Among 10 crystals of space group Cmc2_1, a crystal with a band gap of 5.4 eV within 0.2 eV is sought. The band gap is obtained for one candidate after another from LAK calculations in VASP 6.6.1. The calculations were performed on structures that had been relaxed beforehand with PBE.

Each candidate is listed below together with its known mean atomic mass.

| candidate | mean atomic mass (u) |
|---|---|
| LiSi2N3 | 17.52 |
| HfSiTe4 | 119.50 |
| La2Ti2O7 | 44.14 |
| PdBi | 157.70 |
| AlIn2N3 | 49.77 |
| MnS | 43.50 |
| Si2N2O | 20.04 |
| Cd3Se2S | 87.87 |
| Ti2N2O | 27.95 |
| LaTaN2F2 | 64.31 |

Among crystals of space group Cmc2_1, a higher mean atomic mass has in earlier results mostly gone with a smaller band gap. The choice of candidates is guided accordingly. The first candidate is Cd3Se2S, whose band gap comes out as 1.4 eV. To raise the result, the next crystal has a lower mean atomic mass: LiSi2N3, at 17.52 u. Its calculation gives 6.2 eV. Using a linear estimate from the last two results, the target corresponds to a mean atomic mass of about 29.24 u. Ti2N2O is closest with 27.95 u, and its calculation yields 2.5 eV. The linear estimate based on the last two results corresponds to a mean atomic mass of approximately 19.78 u. The next candidate is therefore Si2N2O, with 20.04 u, which gives 5.5 eV. This is the crystal in question, and no further candidates are examined.